Search among crystals of space group Cm that contain antimony for a crystal with a given band gap

This search looked for a crystal among 9 crystals of space group Cm that contain antimony whose band gap was 0.21 eV to within 0.02 eV. Each candidate was calculated separately with PBE in CP2K. Values of formation energy for each candidate, taken from earlier calculations, were as follows.

| candidate | formation energy (eV/atom) |
|---|---|
| AlB6Sb7 | 0.4033 |
| Al3In2Sb2As3 | -0.2605 |
| Ge2BiSbSe5 | -0.2381 |
| Sb4Te5Se | -0.1520 |
| Bi5SbAs6 | 0.0592 |
| Al3In2Sb2N3 | -0.1228 |
| Al3In2Sb2P3 | -0.2989 |
| Al2Sb6PN7 | 0.2822 |
| Bi2SbAs3 | 0.0537 |

Earlier results for crystals of space group Cm that contain antimony showed that those with a higher formation energy mostly had a smaller band gap. This guided the choice of candidates.

Al3In2Sb2As3 was calculated first and gave 0.39 eV. Being too high, the value called for a crystal with a higher formation energy. Al3In2Sb2N3, at -0.1228 eV/atom, was chosen and gave 0.00 eV. A straight line through the last two results gave about -0.1969 eV/atom for the formation energy at the target. The candidate left closest to this was Ge2BiSbSe5, at -0.2381 eV/atom, and it gave 0.34 eV. A straight line through the last two results put the target at a formation energy of about -0.1940 eV/atom. Of the remaining candidates, Sb4Te5Se came nearest, with -0.1520 eV/atom, and it gave 0.22 eV. This crystal met the tolerance, and the search ended with it. In total, four runs were made.